Out of 12 crystals of space group Cmm2, we want the one with a formation energy of -2.5170 eV/atom, within 0.1000 eV/atom. Calculations use PBE in VASP 6.6.1 and treat one candidate at a time.

From earlier calculations we have the following values of volume per atom for the candidates.

```
candidate    volume per atom (Å³)
YNbV5Sn6                    19.22
HfTi2VO8                    11.04
Zn3CdTe2Se2                 28.01
ZrHfTi2O8                   11.78
Si5GeSn2                    24.28
TiNbMo2O8                   11.29
ZrHf2SiO8                   11.54
Nb8MnOs6                    16.38
ZrHfSn2O8                   12.79
Ti2VGeO8                    10.28
ZnCd3Te2Se2                 31.22
LuV2Co2B                    13.16
```

In earlier work on crystals of space group Cmm2, crystals with a larger volume per atom mostly had a higher formation energy. We rely on this trend, within crystals of space group Cmm2, to pick the next candidate.

We start with TiNbMo2O8 and obtain -2.3268 eV/atom.

The value exceeds the target, so Ti2VGeO8, with a smaller volume per atom of 10.28 Å³, comes next and gives -2.4775 eV/atom.

So this is the crystal we were looking for.